## Screening crystals of space group R3m for a chosen effective electron mass

Using PBEsol in CP2K, we calculate the effective electron mass of 10 crystals of space group R3m one at a time until we find one that reaches 0.33 mₑ within 0.03 mₑ. All crystal structures had first been relaxed with r2SCAN, and the calculations were then carried out on those structures. Before starting, we list the band gap of each candidate, which is known from earlier calculations.

| candidate | band gap (eV) |
|---|---|
| AlGaIn3P5 | 0.7 |
| Al2In3P5 | 1.1 |
| Al5B2As7 | 0.4 |
| Ca2ZrHfO6 | 3.6 |
| CsKNb2O6 | 2.8 |
| K2TaNbO6 | 2.1 |
| Cs2SnBr3Cl3 | 1.8 |
| CsAlBr2Cl2 | 0.8 |
| KLiNb2O6 | 2.5 |
| RbKNb2O6 | 2.4 |

Since earlier results for crystals of space group R3m mostly pair a larger band gap with a larger effective electron mass, we can use the band gap to steer the search among these candidates. The search opens with KLiNb2O6, whose calculated effective electron mass is 0.83 mₑ. As the last result is too high, we pick Al2In3P5, whose band gap of 1.1 eV is smaller, and find 0.10 mₑ. A straight line through the last two results puts the target at a band gap of about 1.5 eV. Of the crystals left, Cs2SnBr3Cl3 comes nearest, with 1.8 eV, and it gives 0.45 mₑ. At this point the search can go no further. The rule we have followed, together with what the calculations have shown, puts the band gap of the wanted crystal somewhere between 1.1 eV and 1.8 eV, yet none of the remaining candidates lies there. Of everything computed in the three runs, the value for Cs2SnBr3Cl3 came closest, at 0.45 mₑ.